Here are 12 crystals that contain calcium. We want one whose transverse speed of sound comes to 3.4 km/s, within 0.1 km/s. Candidates are calculated one after another with PBEsol in VASP. We already know the mean atomic mass of all candidates. Here it is:

| candidate | mean atomic mass (u) |
|---|---|
| SrCaBrN (P2/m) | 55 |
| CaFeO2 (P4/mmm) | 32 |
| CaY2Se4 (P2/m) | 76 |
| SrCaTe2 (P4/mmm) | 96 |
| SrCa3S4 (Pm-3m) | 42 |
| Ca2LiTl (Heusler) | 73 |
| Ca3GeAs (Pm-3m) | 54 |
| CaAlAs (P3m1) | 47 |
| CaGe2PbO6 (Fm-3m) | 49 |
| CaPb3Te4 (Pm-3m) | 147 |
| CaSiF6 (Fm-3m) | 23 |
| Sr3CaF8 (Pm-3m) | 38 |

In earlier results for crystals that contain calcium, those with a higher mean atomic mass mostly had a lower transverse speed of sound. This rule shapes which candidate comes next. We start with CaPb3Te4. The calculation gives 1.8 km/s. The result falls short. We turn to a crystal with a lower mean atomic mass: CaY2Se4, at 76 u. Its result is 2.5 km/s. The result is too low. The next pick is Sr3CaF8, with a lower mean atomic mass of 38 u. It returns 2.9 km/s. This is below the target. A candidate with a lower mean atomic mass should help, and CaSiF6 has one, at 23 u. Its result is 3.4 km/s. This crystal is the one the search was looking for.